## Which share of V replaced by Nb gives V3As (Pm-3n) the wanted volume per atom

For V3As (Pm-3n), the share of V replaced by Nb is varied until the volume per atom reaches 15.038 Å³, within 0.200 Å³. Each value comes from r2SCAN in the unnamed plane-wave code. Runs are only possible at the settings 0, 33.3, 50, 83.3 and 100 %.

The first run, at 83.3 %, gives 16.261 Å³.

The value is too high. With a single point the direction is unclear, so we try 50 %, which gives 15.014 Å³.

That is close enough to the target of 15.038 Å³, and no further runs are needed.

By interpolation, the setting for exactly 15.038 Å³ is about 50.6 %.